The question addressed was at what biaxial strain in the (0001) plane the density of states near the Fermi level of MnNiGe (P6_3/mmc) would be 0.604 states/eV per atom, with a tolerance of 0.008 states/eV per atom. It was answered by a series of PBE calculations in GPAW. The calculations were restricted to -3, -2, -1 and 0 %, and no other settings were available.

The first run, at 0 %, gave 0.694 states/eV per atom. Because the opening run sat at an extreme of the range and its result exceeded the target, the search continued from the one side left open. Setting -1 % was tried next and yielded 0.661 states/eV per atom. From a linear estimate based on the last two runs, the target was expected at about -2.7 %. The next run, at -3 %, gave 0.579 states/eV per atom. Drawing a straight line through the two most recent results gave an estimate of about -2.4 %. At -2 %, the nearest setting available, the value was 0.618 states/eV per atom. The target of 0.604 states/eV per atom lay between the results for the neighbouring settings -3 % and -2 %, but neither came within the tolerance. The closer of the two was -2 %, with 0.618 states/eV per atom. A straight-line interpolation between the two results placed the target at about -2.4 %.

Every run mentioned above appears in the following table, arranged in the order of execution.

<table>
<tr><th>strain (%)</th><th>DOS within 0.2 eV of the Fermi level (states/eV per atom)</th></tr>
<tr><td>0</td><td>0.694</td></tr>
<tr><td>-1</td><td>0.661</td></tr>
<tr><td>-3</td><td>0.579</td></tr>
<tr><td>-2</td><td>0.618</td></tr>
</table>